A target linear thermal expansion coefficient at 300 K among crystals that contain barium

Among 10 crystals that contain barium, we look for one with a linear thermal expansion coefficient at 300 K of 14.29 ×10⁻⁶/K, within 0.30 ×10⁻⁶/K. The linear thermal expansion coefficient at 300 K is calculated for one candidate at a time with PBEsol in VASP 6.6.1.

Here is the shear modulus for each candidate, as found in earlier calculations.

\begin{tabular}{lrr}
\hline
candidate & structure & shear modulus (GPa) \\
\hline
BaMg2Bi2 & P-3m1 & 22 \\
Ba3Sr & Fm-3m & 6 \\
Ba2Hg & I4/mmm & 11 \\
BaFe2P2 & I4/mmm & 63 \\
BaLiAs & P6\_3/mmc & 29 \\
BaSr2Al3Si3H3 & R3 & 42 \\
BaLiSb & P6\_3/mmc & 25 \\
Ba2CaWO6 & I4/m & 50 \\
BaAlGeH & P3m1 & 40 \\
Ba3Al3Si2GeH3 & R3 & 41 \\
\hline
\end{tabular}

In earlier results for crystals that contain barium, the shear modulus and the linear thermal expansion coefficient at 300 K have mostly moved in opposite directions, so that a higher shear modulus meant a smaller linear thermal expansion coefficient at 300 K. The search follows this trend. For BaSr2Al3Si3H3, tried first, the linear thermal expansion coefficient at 300 K is 12.47 ×10⁻⁶/K. The result is below the target. Turning to a crystal with a lower shear modulus, we pick BaLiSb (25 GPa) and get 13.81 ×10⁻⁶/K. A straight line through the last two results puts the target at a shear modulus of about 19 GPa. Of the candidates left, BaMg2Bi2 comes nearest (22 GPa), and it gives 14.39 ×10⁻⁶/K. That result lies within the tolerance, which makes this crystal the one being sought. The search ends after three runs.